In this example, runs with SCAN in VASP are made at different settings of share of Te replaced by S until the mean nearest-neighbour distance of CdTe (zinc blende) lies within 0.010 Å of 2.683 Å. The admissible settings are 0, 25, 50, 75 and 100 %, and no values between them are computed.

A first calculation at 100 % gives 2.538 Å. An extreme setting was used first, and the value it produced is below the target. Because no setting lies further out, the search proceeds inward to 50 %, which gives 2.637 Å. A straight line through the last two runs reaches the target at about 27 %. The nearest available setting is 25 %, which gives 2.678 Å. This agrees with the target of 2.683 Å to within the tolerance, which ends the search after three runs.